At what strain along [001] under uniaxial stress is the uniaxial stress of Nb3Sb (Pm-3n) equal to -4.882 GPa, within 0.400 GPa? We settle this with PBE calculations in GPAW 26.7.0. Only the settings -1.6, -0.8, +0.8 and +1.6 % can actually be computed here.

Starting at -0.8 %, we obtain -2.244 GPa. We are too high at the moment. Recall that more stretching needs more tensile stress. Following that, we try -1.6 % next, which gives -4.631 GPa. That is within the tolerance, so the search ends here after two runs.